The aim is to set the pressure so that Sr3SbAs (Pm-3m) reaches a lattice parameter a of 5.728 Å, to within 0.005 Å. Calculations with PBEsol in Quantum ESPRESSO are used for this. Runs are only possible at 0, 0.5, 1, 1.5 and 2 GPa.

A first calculation at 1 GPa gives 5.700 Å.

So far the value is too low. Since pressure usually shortens the lattice parameters, the search moves to 0.5 GPa. The result is 5.727 Å.

This meets the target of 5.728 Å. We stop here.